Which of 15 crystals that contain silicon has a density of 3.76 g/cm³, within 0.20 g/cm³? Density is calculated one candidate at a time with PET-OMat-S in UPET. Candidates and their known mean atomic mass:

| candidate | structure | mean atomic mass (u) |
|---|---|---|
| HfTiSi | P-62m | 84.81 |
| TiSiC2 | Pm | 24.99 |
| Si4Ge3Sn | Pm | 56.12 |
| Ti2Ni2SiGe | Pmn2_1 | 52.31 |
| Si5Ge2Sn3 | Cm | 64.18 |
| Ru4Si3Ge | Pm | 70.15 |
| Si3Pb2 | C2/m | 99.73 |
| YAl2SiGe | P-3m1 | 48.72 |
| DyCo2Si2 | I4/mmm | 67.31 |
| V2SiGe3 | Amm2 | 57.98 |
| HfPdSi | Pnma | 104.33 |
| Si3Ge | P2/m | 39.22 |
| YTi2Si2 | P-3m1 | 48.16 |
| ZrVSi2 | Pmmm | 49.58 |
| Ru5Si3 | P6_3/mcm | 73.70 |

The choice is guided by earlier results for crystals that contain silicon: where the mean atomic mass is higher, the density is mostly higher. Beginning with Ru4Si3Ge, the result is 8.34 g/cm³. This is too high, so a crystal with a lower mean atomic mass is taken next: TiSiC2, whose mean atomic mass is 24.99 u. It gives 3.49 g/cm³. The result is too low, so Si3Ge follows, its mean atomic mass higher at 39.22 u. Result 3.08 g/cm³. With Si3Ge the result moved away from the target. So mean atomic mass is not all that counts, and the search continues. We need to bring the value up, so the next crystal should have a higher mean atomic mass. We pick YTi2Si2 (48.16 u) and get 3.83 g/cm³. It is within tolerance, so this is the crystal sought.